G0W0@PBE calculations in VASP are used to find at which pressure the minimum direct gap of Ba2ZrTiO6 (Fm-3m) equals 3.745 eV, within 0.010 eV. Relaxation of the structures had been done with PBE in advance. The accessible settings are limited to 0, 5, 10 and 20 GPa, and no intermediate values can be run.

The search starts at 0 GPa, which gives 3.720 eV. With the first run at the end of the available range and its result too low, all remaining candidates lie on one side. 10 GPa is tried next and gives 3.868 eV. The results at 0 GPa and 10 GPa lie on either side of the target. A run at 5 GPa, between them, gives 3.779 eV. Results for the neighbouring settings 0 GPa and 5 GPa lie on either side of the target of 3.745 eV, and both miss the tolerance. Closest is 0 GPa, which gives 3.720 eV. A linear estimate between the two puts the target at about 2.1 GPa.